This entry documents a search among 11 crystals of space group P4/mmm that contain oxygen for a band gap of 1.4 eV (tolerance 0.1 eV), evaluating candidates individually with PBEsol in the unnamed code. Values of formation energy from earlier calculations are available for all candidates and are shown here.

```
candidate   formation energy (eV/atom)
VRuBi2O6                       -1.2543
ZnCdCu2O4                      -0.7216
NbPb2BiO6                      -1.4811
PrBi2IO4                       -1.9471
Mg2ZnCdO4                      -1.8879
Sr2ZrHfO6                      -3.3506
BaSn2PbO6                      -1.8614
Sr2CaHf3O9                     -3.3359
CaTi2PbO6                      -2.7767
BaTi2SnO6                      -2.7499
InP2BrO4                       -1.0298
```

In earlier results for crystals of space group P4/mmm that contain oxygen, the band gap was mostly smaller when the formation energy was higher. This tendency is used to select among the candidates.

1. The first calculation, for ZnCdCu2O4, yields 0.0 eV.
2. Too low, so the search moves to a lower formation energy. BaSn2PbO6, with -1.8614 eV/atom, gives 1.2 eV.
3. A linear estimate from the last two results places the target near a formation energy of -2.0514 eV/atom. The closest remaining candidate is PrBi2IO4, at -1.9471 eV/atom, which yields 0.0 eV.
4. PrBi2IO4 moved the result away from the target, showing that the formation energy is not all that matters. Since the result is below target, BaTi2SnO6 is chosen for its lower formation energy of -2.7499 eV/atom. It gives 1.4 eV.

The result is close enough to 1.4 eV, so this is the crystal that was looked for. The search took four runs.